Calculations with PBEsol in the unnamed code were used to locate the pressure at which the product of resistivity and mean free path of In2Ag (I4/mcm) came to 9.216 ×10⁻¹⁶ Ω m², within 0.010 ×10⁻¹⁶ Ω m². Only the settings 0, 1, 2 and 4 GPa were available for the calculations.

We started at 0 GPa and obtained 9.351 ×10⁻¹⁶ Ω m². With the first result too high at an end of the available range, all remaining candidates lay on a single side. 1 GPa was tried next and gave 9.314 ×10⁻¹⁶ Ω m². A straight line through the last two runs reached the target at about 3.6 GPa. The nearest available setting, 4 GPa, gave 9.107 ×10⁻¹⁶ Ω m². A linear estimate based on the last two runs gave about 2.4 GPa, and the next calculation was made at the nearest setting, 2 GPa. It gave 9.215 ×10⁻¹⁶ Ω m². With this value within the tolerance, the search ended.